Tuning the lattice parameter a of MoSe2 (single layer) by share of Se replaced by Te

Here the share of Se replaced by Te is varied until the calculated lattice parameter a of MoSe2 (single layer) lies within 0.03 Å of 3.40 Å. All runs use Stillinger-Weber in LAMMPS. Runs are possible only at the following settings: 0, 12.5, 62.5, 87.5 and 100 %.

A first calculation at 62.5 % yields 3.47 Å. The value lies above the target. Since one run alone does not reveal the direction, a second run is made at 87.5 %, which gives 3.54 Å. The last step moved the value the wrong way, so the next run is at 12.5 %, on the other side, and gives 3.34 Å. Because the results for the neighbouring settings 12.5 % and 62.5 % bracket the target of 3.40 Å without either lying within the tolerance, no setting is selected. The nearer one is 12.5 %, which gives 3.34 Å. A straight line through both results meets the target at approximately 36 %.

Each run mentioned above appears in the table below, listed in the order of execution.

| share replaced (%) | a (Å) |
|---|---|
| 62.5 | 3.47 |
| 87.5 | 3.54 |
| 12.5 | 3.34 |